Using UPET 0.3.1 with PET-OMAD-S, we search for the share of Ga replaced by Al giving Ga2Au (antifluorite) a transverse speed of sound of 1.19 km/s, within 0.06 km/s. Any run has to use one of 0, 37.5, 50, 75 and 100 %.

First, at 0 %: 1.09 km/s. Because the first run already sat at one end of the range and came out too low, the search can only move to one side. With 37.5 %, the result is 1.38 km/s. Neither 0 % nor 37.5 %, which are neighbours among the available settings, gives a result within the tolerance, although 1.19 km/s lies between the two. Of these, 0 % is closer, with 1.09 km/s. A linear estimate places the target near 13 %.